Screening crystals that contain indium for a target effective hole mass

The task is to find which of 10 crystals that contain indium has an effective hole mass of 6.056 mₑ, within 0.020 mₑ. We shall calculate the effective hole mass with LDA in SIESTA 5.4.2, taking one candidate after another. The crystal structures used here had already been relaxed with r2SCAN, which is a different method. The table below lists the band gap of each candidate, taken from earlier calculations.

```
candidate,structure,band gap (eV)
AlGa4In3P8,Pm,0.96
ScAl4GaIn2O12,P1,2.32
AlIn2BN4,Pm,1.10
ScAl3In4N8,Pm,1.19
GaInP2,Amm2,0.91
Y2ScInN4,Cmme,0.67
Ga4In4As3P5,Amm2,0.45
Y6ScInN8,P2/m,0.38
Sc2AlInN4,C2/m,1.45
Sc3In4BN8,P3m1,0.56
```

Earlier results for crystals that contain indium show that those with a larger band gap mostly have a larger effective hole mass. We use this to guide our choice.

The first candidate is GaInP2. Its effective hole mass comes out as 0.151 mₑ.

Too low. Following the rule of thumb, we move to a larger band gap and try ScAl4GaIn2O12 (2.32 eV), which gives 6.055 mₑ.

The result is near enough to 6.056 mₑ, and this crystal is the one we wanted.